## Adjusting biaxial strain in the (11-20) plane to reach a chosen band gap in AlInO3 (R32)

This workflow looks for the biaxial strain in the (11-20) plane that brings the band gap of AlInO3 (R32) to 3.98 eV, allowing a deviation of 0.01 eV, and answers the question with HSE06@PBE calculations in GPAW. The structures used here were relaxed beforehand with PBE, a separate method from the one used for the properties. Calculations are limited to a fixed set of settings, namely -2.25, -1.5, -0.75 and 0 %.

At 0 %, the starting point, the result is 3.90 eV. With the starting setting at the edge of what is available and its result below the target, the search can only proceed in one direction. It moves to -1.5 %, where the calculation returns 3.98 eV. This meets the target within the allowed tolerance, and the search ends with two runs in total.